**Finding the thickness of a hydrogen-capped film with (11-20) faces that gives Si3Ge (R3m) a chosen minimum direct gap**

This search uses HSE06@PBE in GPAW 26.7.0 to find the thickness of a hydrogen-capped film with (11-20) faces at which Si3Ge (R3m) reaches a minimum direct gap of 1.654 eV within 0.060 eV. Keep in mind that a different method, PBEsol, was used to relax the crystal structures before these calculations were done. The available settings are 3.9, 5.8, 7.8 and 9.7 Å. Any answer therefore has to be one of these values.

We begin at 3.9 Å and obtain 2.847 eV. We started at the edge of the range of settings. That result was too high, which left only the settings on one side as candidates. Of these, 7.8 Å came next, with a result of 1.826 eV. We moved in the right direction but stopped short of the target. Going on to 9.7 Å gives 1.652 eV. The value is within the tolerance, which completes the search after three runs.